## Control of the effective hole mass of MgCr2O4 (spinel) by way of the strain along [111] under uniaxial stress

The task is to determine the strain along [111] under uniaxial stress that brings the effective hole mass of MgCr2O4 (spinel) to 3.086 mₑ ± 0.008 mₑ, by calculations with PBEsol in VASP 6.6.1. Calculations are available only at -2.4, -1.6, -0.8 and 0 %.

The first run, at 0 %, gives 3.069 mₑ.

A value too low at the extreme setting leaves settings on one side only. Of these, −1.6 % comes next. Its result is 3.146 mₑ.

The target is bracketed by the runs at −1.6 % and 0 %. The run at −0.8 %, which lies between them, gives 3.090 mₑ.

This is within the tolerance, and the search ends.